**A search among crystals of space group P-4m2 for a given density**

The question here is which of 13 crystals of space group P-4m2 has a density of 3.78 g/cm³, within 0.10 g/cm³, where the density is calculated with r2SCAN+D3(BJ) in VASP one candidate at a time. The following table lists the mean atomic mass of all candidates, which is already available.

```json
[
  {"candidate": "GaAlSb2", "mean atomic mass (u)": 85.06},
  {"candidate": "MgAg2F12", "mean atomic mass (u)": 31.20},
  {"candidate": "Ga2AsP", "mean atomic mass (u)": 61.34},
  {"candidate": "AlBN2", "mean atomic mass (u)": 16.45},
  {"candidate": "In2SbAs", "mean atomic mass (u)": 106.58},
  {"candidate": "MgAu2F12", "mean atomic mass (u)": 43.08},
  {"candidate": "HgCdTe2", "mean atomic mass (u)": 142.05},
  {"candidate": "Mg2SeS", "mean atomic mass (u)": 39.91},
  {"candidate": "AlInP2", "mean atomic mass (u)": 50.94},
  {"candidate": "Zn2SeS", "mean atomic mass (u)": 60.45},
  {"candidate": "Hg2SeS", "mean atomic mass (u)": 128.05},
  {"candidate": "AlB2N3", "mean atomic mass (u)": 15.10},
  {"candidate": "Cd2SeS", "mean atomic mass (u)": 83.96}
]
```

The choice is guided by a pattern seen in earlier results for crystals of space group P-4m2: a higher mean atomic mass mostly comes with a higher density.

The first candidate is MgAg2F12, and its density comes out as 3.59 g/cm³.

Because the result is too low, we choose Mg2SeS next, whose mean atomic mass of 39.91 u is higher. Its value is 2.77 g/cm³.

With Mg2SeS the value moved the wrong way, so factors other than the mean atomic mass must play a part. The search goes on. Because the result is too low, we choose Ga2AsP next, whose mean atomic mass of 61.34 u is higher. Its value is 4.80 g/cm³.

The linear estimate from the last two results is a mean atomic mass of about 50.57 u, so we take AlInP2, whose mean atomic mass of 50.94 u is nearest among those left. It gives 3.74 g/cm³.

This crystal therefore fulfils the search, which ends after four runs.